The target was an effective hole mass of 0.857 mₑ, within 0.020 mₑ, for Se2C (Pa-3), to be reached by choosing the pressure. The calculations were done with LDA in GPAW 26.7.0. The structures used here had first been relaxed with r2SCAN+rVV10. The settings open to the runs were limited to 0, 0.5, 1, 1.5 and 2 GPa.

A first run was made at 0.5 GPa, giving 1.064 mₑ. The value was above the target. With only one run the direction was unknown, so a second run followed at 1 GPa, giving 0.978 mₑ.

A linear estimate from the last two runs put the target at about 1.70 GPa, so the next run was at 1.5 GPa, the closest setting available. It gave 0.912 mₑ. A straight line through the last two runs reached the target at about 1.92 GPa. The nearest available setting was 2 GPa, which gave 0.859 mₑ. That value was close enough to 0.857 mₑ, and the search stopped there, having taken four runs.